Search over strain along [0001] under uniaxial stress for a given c-axis Drude plasma energy of Sc (hcp)

The aim of this series of runs is to find the strain along [0001] under uniaxial stress at which the c-axis Drude plasma energy of Sc (hcp) reaches 5.139 eV, within 0.020 eV. Each run is a PBEsol calculation in the unnamed code. Runs can be carried out at -4.5, -3, -1.5 and 0 % and at no other settings.

The initial run is made at −1.5 % and gives 5.249 eV.

The value is above the target. Since one run alone does not tell in which direction to go, a second one follows at −4.5 %, giving 5.473 eV.

A straight line through the last two runs reaches the target at about 0.0 %. The nearest available setting is 0 %, and the run there gives 5.132 eV.

With 5.132 eV at 0 %, the target is met, after three runs in total.